A search was made for the biaxial strain in its plane that brought the ionisation energy of SnS2 (single layer) to 6.905 eV, within 0.010 eV, using calculations with PBEsol in ABINIT. Only the settings 0, +1, +2 and +3 % were accessible to the calculations.

The search began at +1 %, where the result was 6.828 eV. This was lower than the target. A single result did not show in which direction to move, so the calculation was repeated at 0 %, which gave 6.748 eV.

From a linear estimate based on the last two runs, the target was expected at about +2.0 %. The next run, at +2 %, gave 6.900 eV. As this was within the tolerance, the search stopped at that point.

Every run mentioned above appears in the following table, arranged in the order of execution.

```
strain (%)  ionisation energy (eV)
1                            6.828
0                            6.748
2                            6.900
```